A search among crystals that contain cobalt for a chosen volume per atom

This section describes a search among 11 crystals that contain cobalt for a volume per atom of 12.700 Å³, allowing 0.100 Å³. Candidates are calculated one at a time with PBEsol in VASP 6.6.1.

The table below gives the mean atomic mass of each candidate, which is known beforehand.

\begin{tabular}{lrr}
\hline
candidate & structure & mean atomic mass (u) \\
\hline
FeCo & Cm & 57 \\
Fe2CoNi4Pt & Pmmm & 75 \\
AlCoGe & P4/nmm & 53 \\
TaCo2Cu & P3m1 & 91 \\
FeCo3Pt4 & P-4m2 & 127 \\
CoCu3Pd4O8 & R-3m & 50 \\
Al2CoPt & P3m1 & 77 \\
Na2LiCo3O6 & C2/m & 27 \\
Co5Ni4 & I4/mmm & 59 \\
CoNiPtW & Pmmm & 124 \\
MnFe2CoNi2Pd2 & Pmmm & 69 \\
\hline
\end{tabular}

The search is guided by a trend seen in earlier results for crystals that contain cobalt, namely that those with a higher mean atomic mass mostly also have a larger volume per atom.

The first candidate is FeCo3Pt4. Its volume per atom is 13.020 Å³. We are above the target, so a crystal with a lower mean atomic mass comes next. For TaCo2Cu, with 91 u, the value is 12.765 Å³. TaCo2Cu meets the target with 12.765 Å³, after two runs.